The biaxial strain in the (0001) plane is varied until the calculated minimum direct gap of AlGaInN3 (P3m1) comes within 0.01 eV of 0.65 eV. All runs use PBEsol in VASP. Results may be obtained at -1.5, -0.75, 0, +0.75 and +1.5 %, but not at intermediate or other settings.

The first run, at 0 %, gives 0.73 eV. The result exceeds the target, but one run does not indicate the direction of change. A second run at +0.75 % gives 0.76 eV. A straight line through the last two runs reaches the target at about -2.00 %. The nearest available setting, -1.5 %, gives 0.65 eV. As this is within the tolerance of the target value, no further runs were made. The search required three runs.